## Crystals that contain sodium screened for a target linear thermal expansion coefficient at 300 K

Out of 17 crystals that contain sodium, one with a linear thermal expansion coefficient at 300 K of 19.1 ×10⁻⁶/K is wanted, within 1.0 ×10⁻⁶/K. The linear thermal expansion coefficient at 300 K of each candidate is calculated separately, with PET-OMAD-S in UPET 0.3.1.

The following table gives the shear modulus of the candidates, based on earlier calculations.

```
candidate       structure  shear modulus (GPa)
NaLi2Rh3O6           C2/m                 57.5
Na3Lu2YS6            C2/m                 24.7
NaSbN2               R-3m                 71.8
Na2S         antifluorite                 15.9
Na5Li3Te4           P-43m                  9.3
NaPb3          Cu3Au type                 13.4
Na8SeS3             Pm-3m                 15.7
Na5Mg               P-62m                  4.0
NaBiS2               R-3m                 25.9
Cs2NaScF6           Fm-3m                 20.5
NaZn2         cubic Laves                 22.4
Na4Mg3ZnAs4         I-42m                 19.7
NaAgCl2            P4/mmm                 13.6
NaAlSi             P4/nmm                 21.6
NaYS2                R-3m                 32.1
NaLiS              P4/nmm                 25.5
KNa3F4              Pm-3m                 25.4
```

Since earlier results for crystals that contain sodium mostly pair a higher shear modulus with a smaller linear thermal expansion coefficient at 300 K, the shear modulus of each candidate serves as a guide to its linear thermal expansion coefficient at 300 K.

The first candidate is Na4Mg3ZnAs4, and its linear thermal expansion coefficient at 300 K comes out at 24.3 ×10⁻⁶/K.

That is too high. A candidate with a higher shear modulus is needed, so NaLiS (25.5 GPa) comes next and gives 29.4 ×10⁻⁶/K.

Against expectation, NaLiS lies further from the target. The shear modulus alone does not decide the outcome, so the search goes on. Since the value is too high, the next choice is NaYS2, with a higher shear modulus of 32.1 GPa. The result is 24.0 ×10⁻⁶/K.

This is too high, so the next candidate has a higher shear modulus: NaLi2Rh3O6, whose shear modulus is 57.5 GPa. It gives 18.6 ×10⁻⁶/K.

That value is close enough to 19.1 ×10⁻⁶/K, so this crystal is the one sought, found after four runs.